Finding the strain along [0001] under uniaxial stress that gives AlGaIn2O6 (P-6m2) a wanted minimum direct gap

We want the minimum direct gap of AlGaIn2O6 (P-6m2) to come to 2.071 eV, within 0.004 eV, by changing the strain along [0001] under uniaxial stress. Calculations with PBEsol in ABINIT 10.8.3 show when it does. Keep in mind that runs can be done at 0, +0.75, +1.5 and +2.25 % and nowhere in between.

The search begins at +0.75 %, which gives 2.102 eV. Too high. To learn which way to move, we run a second time at 0 % and get 2.131 eV. A straight line through the last two runs reaches the target at about +1.55 %. The nearest available setting is +1.5 %, which gives 2.073 eV. This meets the target within the tolerance, and the search ends.